Finding a wanted shear modulus among crystals that contain hafnium

The aim is to find, among 11 crystals that contain hafnium, a crystal whose shear modulus is 81 GPa within 3 GPa. We use PET-OMat-S in UPET and calculate one candidate at a time.

From earlier calculations, the candidates have the following formation energies.

```
candidate     structure  formation energy (eV/atom)
HfTiVN3           P-3m1                       -1.51
Hf2NiRuSi2         R-3m                       -0.35
HfMnSi2          Pmn2_1                       -0.52
Hf3Ti2WN6            Pm                       -1.49
HfCoNiSi2          Cmme                       -0.74
ZrHfTaN3          P-3m1                       -1.53
Hf5PCN3              Cm                       -1.39
Sc2ZrHf5N2         Amm2                       -0.72
HfNbN2            P-3m1                       -1.41
ZrHfCo4Si4         C2/m                       -0.78
HfTi4Ta2VSi8       Cmmm                       -0.40
```

For crystals that contain hafnium, earlier results suggest that as the formation energy rises, the shear modulus tends to fall. That helps in choosing which candidate to try.

The first candidate is Hf2NiRuSi2, and its shear modulus comes out as 44 GPa. This is too low, so we go to a crystal with a lower formation energy: ZrHfCo4Si4, whose formation energy is -0.78 eV/atom. It gives 99 GPa. From the last two results, a linear estimate suggests a formation energy of about -0.64 eV/atom. We take Sc2ZrHf5N2, the nearest remaining crystal at -0.72 eV/atom, and get 63 GPa. Since the value is too low, we move to HfCoNiSi2, which has a lower formation energy (-0.74 eV/atom). The result is 80 GPa. This crystal meets the target of 81 GPa, so the search stops after four runs.